At what biaxial strain in the (001) plane does the minimum direct gap of MgGe2SnN4 (Cm) reach 1.292 eV, within 0.030 eV? We answer this with calculations using PBEsol in VASP 6.6.1. Only the following settings are available for runs: -2.4, -1.2, 0, +1.2 and +2.4 %.

At 0 %, the starting point, the result is 1.435 eV.

The first value lies above the target. To learn which way to move, we add a run at -2.4 %, giving 1.128 eV.

The linear estimate from the last two runs is about -1.1 %. The nearest setting we can use is -1.2 %, and it yields 1.279 eV.

This result is close enough to the target of 1.292 eV, and we stop here after three runs.